Finding the share of In replaced by Pb that gives In2Ru (P4/mmm) the wanted lattice parameter c

Target: a lattice parameter c of 3.117 Å for In2Ru (P4/mmm), within 0.007 Å, to be reached by adjusting the share of In replaced by Pb. Runs use HSE06 in the unnamed plane-wave code. Calculations are available at 0, 25, 50, 75 and 100 % and at no other settings.

Starting at 0 %: 3.040 Å.

First run at an end of the range: too low. Remaining settings all lie on one side, and 50 % is next, with 3.120 Å.

Close enough to 3.117 Å, and the search stops here.

Interpolated between runs, the point of exactly 3.117 Å lies near 48.1 %.